This search runs through 16 crystals of three elements one at a time, calculating the formation energy with PBE in CP2K, until one gives −0.7986 eV/atom within 0.1000 eV/atom.

From earlier calculations, the mean nearest-neighbour distance is known for each candidate. The values are:

\begin{tabular}{lrr}
\hline
candidate & structure & mean nearest-neighbour distance (Å) \\
\hline
TaMoO4 & P-42\_1m & 1.9928 \\
Sc3Al2N5 & C2/m & 2.0899 \\
LuYO3 & P6\_3/mmc & 2.2183 \\
CoPd2Si6 & P-3m1 & 2.3871 \\
SrPd2Sb2 & I4/mmm & 2.8973 \\
GeSn3C2 & P3m1 & 2.3012 \\
TiVO4 & Cm & 1.8308 \\
Sc2GeSe4 & I-4m2 & 2.6888 \\
Nb2CoCu & Pm & 2.6137 \\
Zr3NbC4 & R-3m & 2.3077 \\
ScInN2 & P-4m2 & 2.1342 \\
TaVO5 & Pmm2 & 1.7927 \\
SiGe4Sn3 & P-43m & 2.5587 \\
ZrHfO4 & P2\_1 & 2.0792 \\
Zr3GeO8 & Amm2 & 1.9751 \\
Al3InO6 & R3 & 1.9127 \\
\hline
\end{tabular}

For crystals of three elements, earlier results link a larger mean nearest-neighbour distance to a higher formation energy in most cases. Candidates are chosen with this in mind. For Al3InO6, the first candidate, the formation energy is −2.5660 eV/atom. This is too low, so the next candidate has a larger mean nearest-neighbour distance: GeSn3C2, with 2.3012 Å. It gives 0.8089 eV/atom. A straight line through the last two results puts the target at a mean nearest-neighbour distance of about 2.1162 Å. Of the remaining candidates, ScInN2 comes nearest (2.1342 Å) and gives −0.7960 eV/atom. The crystal meets the criterion, so no further candidate is needed. Total: three runs.